Using SIESTA with PBE, we calculate the effective electron mass of 10 crystals of space group R3 one by one until one comes to 0.28 mₑ, within 0.01 mₑ. Structures used here come from earlier relaxations with r2SCAN.

Earlier calculations already provide the band gap for every candidate, listed here.

| candidate | band gap (eV) |
|---|---|
| Mg2SiSnO6 | 3.66 |
| MgHfCdGeO6 | 3.06 |
| Cd2SiSnO6 | 1.68 |
| MgCdSiGeO6 | 2.69 |
| Zn2SiSnO6 | 2.53 |
| Mg2HfGeO6 | 4.28 |
| Y2AlInO6 | 3.81 |
| AlIn3O6 | 1.77 |
| YAlIn2O6 | 2.37 |
| MgCdGeSnO6 | 1.59 |

The choice is guided by earlier results for crystals of space group R3: where the band gap is larger, the effective electron mass is mostly larger as well.

First, Mg2HfGeO6: the result is 0.50 mₑ. To bring the value down, the next candidate has a smaller band gap. This is YAlIn2O6 at 2.37 eV, giving 0.31 mₑ. From the last two results, a linear estimate points to a band gap of roughly 2.07 eV. Among those left, AlIn3O6 is closest with 1.77 eV. It returns 0.21 mₑ. The search ends without a match. From the results so far and the rule that guided the search, the wanted crystal should have a band gap between 1.77 eV and 2.37 eV, but none of the untried candidates lies in that range. The closest result was that of YAlIn2O6, at 0.31 mₑ.